Among 14 sheets that contain sulfur, we look for one with an in-plane Young's modulus of 12 N/m, within 2 N/m, calculating each candidate separately with MACE-MPA-0 in MACE. Earlier calculations give the mean nearest-neighbour distance for every candidate, as shown in the table.

```
candidate    mean nearest-neighbour distance (Å)
Al3GaTeSeS2                                 2.43
GaS                                         2.36
AlGa3TeSeS2                                 2.44
Nb2SeS3                                     2.51
PdS2                                        2.19
SnS2                                        2.60
ZrS2                                        2.58
Pb2SeS                                      2.76
WMoS4                                       2.41
GeSeS                                       2.49
HfS2                                        2.55
Tl2S                                        2.97
TiS2                                        2.44
Al2TeS                                      2.51
```

For sheets that contain sulfur, earlier results suggest that the mean nearest-neighbour distance and the in-plane Young's modulus tend to move in opposite directions. Candidates with a larger mean nearest-neighbour distance are therefore expected to have a lower in-plane Young's modulus.

1. First in line is Al2TeS, with a calculated value of 48 N/m.
2. Too high. A larger mean nearest-neighbour distance should help, so Pb2SeS (2.76 Å) comes next and yields 32 N/m.
3. This is too high, so a crystal with a larger mean nearest-neighbour distance is tried next: Tl2S, whose mean nearest-neighbour distance is 2.97 Å. It gives 11 N/m.

The result is close enough to 12 N/m, so this crystal is the one the search was looking for.